Finding the share of O replaced by N at which TiGe3O8 (C2/m) reaches a given lattice parameter a

Question: which share of O replaced by N gives TiGe3O8 (C2/m) a lattice parameter a of 9.03 Å, to within 0.01 Å? Runs with UPET 0.3.1 at the PET-OMat-S level settle it. Runs are available only at 0, 4.17, 6.25 and 12.5 %.

Starting at 6.25 %, we obtain 9.06 Å. That is too high, and one run does not show which way to go, so a second run follows at 12.5 %. It gives 9.10 Å.

A linear estimate from the last two runs puts the target at about 1.6 %, so we run the closest setting, 0 %, and get 9.03 Å. The result is within tolerance, which ends the search after three runs.